Which thickness of a film with (001) faces gives IrMo (Pmma) a mean nearest-neighbour distance of 2.6712 Å? A deviation of up to 0.0030 Å is accepted. The mean nearest-neighbour distance is calculated with PBEsol in VASP. The choice of setting is limited to 4.8, 9.6, 14.4 and 19.2 Å.

The first setting tried is 14.4 Å. It yields 2.6861 Å.

The value is too high, and one point gives no direction. A second run at 9.6 Å gives 2.6731 Å. This meets the target, 2.6712 Å, within the tolerance. The search took two runs.